Finding the share of Si replaced by Ge that gives Si (diamond) a chosen volume per atom

I want to find the share of Si replaced by Ge at which Si (diamond) has a volume per atom of 19.99 Å³, within 0.10 Å³. For this I use Tersoff in LAMMPS 22 Jul 2025. Keep in mind that the only settings I am able to compute are 0, 12.5, 50 and 75 %.

Starting at 12.5 %, I find 20.34 Å³. That is too high, and a single run does not tell me which way to go, so I try 75 % next. This gives 21.94 Å³.

That moved away from the target. The next run is therefore at 0 %, on the other side, and gives 20.04 Å³. With 20.04 Å³ at 0 %, I have reached 19.99 Å³ within the tolerance, after three runs in total.